# Search of crystals that contain scandium for a target Young's modulus

Which of 12 crystals that contain scandium has a Young's modulus of 118 GPa within 9 GPa? Candidates are calculated one at a time with MACE-MPA-0 in MACE 0.3.16. Volume per atom for each candidate, from earlier calculations:

| candidate | volume per atom (Å³) |
|---|---|
| YSc4GaN6 (P2/c) | 11.824 |
| Sc5AlN6 (C2/m) | 11.044 |
| CuScO2 (R-3m) | 13.115 |
| ScZnAu6 (C2/m) | 17.797 |
| ScZr2Ru3P3 (Amm2) | 15.301 |
| Li2Sc2SiGe3O12 (P1) | 12.297 |
| ScTaGe4 (F222) | 16.866 |
| Y2ScAg3O6 (C2/m) | 16.163 |
| Sc2Ti2O7 (Fd-3m) | 10.901 |
| ScHO (Fddd) | 11.166 |
| LaScIn2O6 (P-6m2) | 15.089 |
| LaSc2S4Br (P4/mmm) | 30.114 |

Among crystals that contain scandium, volume per atom and Young's modulus mostly move in opposite directions in earlier results: a larger volume per atom goes with a lower Young's modulus. The search uses this. The search starts with Y2ScAg3O6, which gives 85 GPa. To raise the value, a crystal with a smaller volume per atom is taken: LaScIn2O6, at 15.089 Å³. Its result is 48 GPa. The rule of thumb fails for LaScIn2O6, whose result moved away from the target. The volume per atom is not the sole influence. Further candidates follow. To raise the value, a crystal with a smaller volume per atom is taken: YSc4GaN6, at 11.824 Å³. Its result is 273 GPa. Joining the last two results by a straight line gives a volume per atom of roughly 14.073 Å³ for the target. The closest candidate left is CuScO2, with 13.115 Å³. It gives 116 GPa. This is the crystal sought, and the search ends.